We look for the strain along [11-20] under uniaxial stress at which the mean nearest-neighbour distance of SiC (P3m1) equals 1.8878 Å, allowing a tolerance of 0.0002 Å. The answer comes from calculations with PBEsol in VASP. The runs were limited to -1.6, -0.8, 0, +0.8 and +1.6 %, and any answer has to be chosen from among these settings.

At -0.8 %, the starting point, the result is 1.8802 Å. Because stretching a crystal usually moves its atoms apart, a result that is too low tells us which side to search on. The next run uses +0.8 % and gives 1.8871 Å.

The direction was right but the step too short. A run further on, at +1.6 %, gives 1.8877 Å. At +1.6 % the result, 1.8877 Å, lies close enough to 1.8878 Å, and the search ends after three runs.

The table below lists every run described above, in the order in which it was carried out.

```
strain (%)  mean nearest-neighbour distance (Å)
-0.8                                     1.8802
0.8                                      1.8871
1.6                                      1.8877
```